Which pressure gives Nb4Se3S (P-6m2) the wanted volume per atom

Here is how I found the pressure at which Nb4Se3S (P-6m2) has a volume per atom of 16.4 Å³, to within 0.1 Å³. All runs were done with HSE12s+SOC in the unnamed plane-wave code. The settings open to us are 0, 5, 10 and 15 GPa, and no other values can be run.

At 0 GPa, the first calculation came out at 16.9 Å³. The value so far was too high, and since pressure lowers the volume per atom, the next setting had to lie on the side that corrects this. I chose 10 GPa, which gave 16.1 Å³.

A linear estimate from the last two runs gives roughly 6.3 GPa, and since 5 GPa is the nearest available setting, I ran that and obtained 16.5 Å³. Since this lies within the tolerance, the search was complete after three runs.

Here are all the runs I just described, in the order I made them:

```
pressure (GPa)  volume per atom (Å³)
0                               16.9
10                              16.1
5                               16.5
```